The aim is to find, among 16 crystals of space group I-4, one with a band gap of 3.7 eV, within 0.1 eV. Candidates are calculated one by one with PBE in VASP.

The table lists the formation energy for each candidate, taken from earlier calculations.

```
candidate    formation energy (eV/atom)
LiLaZrHfO6                      -3.2048
LiScZrHfO6                      -3.0605
ZrGeSn2O8                       -1.9956
YNbSi2O8                        -2.8445
VBi2PO8                         -1.9357
ZrHfSiGeSe8                     -0.6319
GeSn5N8                          0.3100
Al2CuAgSe4                      -0.6183
Ga2CdTe4                        -0.3790
ZrZnCu2S4                       -0.7922
In2CdTe4                        -0.3810
VBi2AsO8                        -1.6401
VBi2SbO8                        -1.6200
Cu4SiGeO8                       -1.1314
Zn4SiGeO8                       -1.7834
Si9Sn                            0.0449
```

Earlier results for crystals of space group I-4 show that a higher formation energy mostly goes with a smaller band gap. This guides the choice.

First calculated is ZrGeSn2O8: 1.9 eV. A lower formation energy should raise the result, so LiScZrHfO6 (-3.0605 eV/atom) follows and gives 3.1 eV. Below the target. Next is LiLaZrHfO6, whose formation energy is lower at -3.2048 eV/atom, giving 3.7 eV. This crystal fits the target, and no further candidates are needed.